**Band gap of SiGe5N8 (F-43m) as a function of strain along [001] under uniaxial stress**

This section describes a search for the strain along [001] under uniaxial stress that brings the band gap of SiGe5N8 (F-43m) to 1.717 eV, within a tolerance of 0.006 eV. All runs used LDA in CP2K. We did not relax the structures again. They had already been relaxed with PBE. The setting can take only the values 0, +0.5, +1 and +1.5 %, and no other values were available for the calculations.

We started at 0 %, which gives 1.762 eV.

Because the first run was made at an extreme setting and its value came out too high, the search can move in one direction only. With +1 %, the result is 1.679 eV.

Fitting a straight line to the last two points gives an estimate of about +0.54 %. The next run is at the nearest available setting, +0.5 %, and gives 1.720 eV.

With this, the target of 1.717 eV is met within the tolerance, and the search is finished after three runs.